### Selecting among crystals with the cubic Laves structure by their Debye temperature

This page records a search among 10 crystals with the cubic Laves structure for a Debye temperature of 333 K (tolerance 8 K). Each candidate was calculated individually with PET-OMat-S as implemented in UPET. The following table lists the mean nearest-neighbour distance of each candidate, taken from earlier calculations.

| candidate | mean nearest-neighbour distance (Å) |
|---|---|
| CsBi2 | 3.68 |
| ScNi2 | 2.58 |
| SrLi2 | 3.43 |
| ZrCd2 | 3.01 |
| ScIr2 | 2.77 |
| CaGa2 | 2.99 |
| KBi2 | 3.59 |
| RbBi2 | 3.63 |
| Ti2Ta | 2.79 |
| ZrMo2 | 2.85 |

Earlier results for crystals with the cubic Laves structure show that those with a larger mean nearest-neighbour distance mostly have a lower Debye temperature. This tendency guides the choice of the next candidate.

For ZrMo2, the first candidate, the calculated Debye temperature is 324 K. The value lies below the target. Ti2Ta, whose mean nearest-neighbour distance is smaller at 2.79 Å, is therefore calculated next and gives 158 K. Against the rule of thumb, Ti2Ta takes the result further from the target. This indicates that the mean nearest-neighbour distance does not account for everything, and the search is continued. The next candidate is ScNi2, selected for its smaller mean nearest-neighbour distance of 2.58 Å, since the previous value was too low. Its result is 437 K. Linear estimate from the last two points: target at a mean nearest-neighbour distance of about 2.66 Å. Closest remaining candidate: ScIr2, at 2.77 Å. Result: 339 K. This is the crystal that was looked for, and the search concludes after four runs.